Search among 10 films with (001) faces for a surface energy of 0.90 J/m² within 0.08 J/m², calculating one candidate at a time with PBE in GPAW 26.7.0. Mean nearest-neighbour distance for each candidate, from earlier calculations:

| candidate | crystal structure | film | mean nearest-neighbour distance (Å) |
|---|---|---|---|
| PbSe(001) | rock salt | 15.5 Å | 2.972 |
| Fe2MoB4(001) | Immm | 12.6 Å | 1.949 |
| WMo2Si6(001) | C222 | 19.9 Å | 2.535 |
| VB(001) | Cmcm | 4.5 Å | 1.970 |
| Co2SiGe(001) | P2_1 | 4.5 Å | 2.294 |
| NiRuSiGe(001) | P2_1/m | 6.5 Å | 2.336 |
| CsGaS2(001) | C2/c | 5.5 Å | 2.557 |
| V2WGe6(001) | C222 | 19.9 Å | 2.564 |
| Au2Pd(001) | I4/mmm | 11.8 Å | 2.836 |
| MgCuAs(001) | P4/nmm | 12.6 Å | 2.635 |

Earlier results for films with (001) faces show that those with a larger mean nearest-neighbour distance mostly have a lower surface energy. This guides the choice.

Run 1 is PbSe(001), with surface energy at 0.19 J/m².

The value lies below the target, and a candidate with a smaller mean nearest-neighbour distance is taken: Au2Pd(001) (2.836 Å), which gives 0.92 J/m².

It is within tolerance, so this is the crystal sought.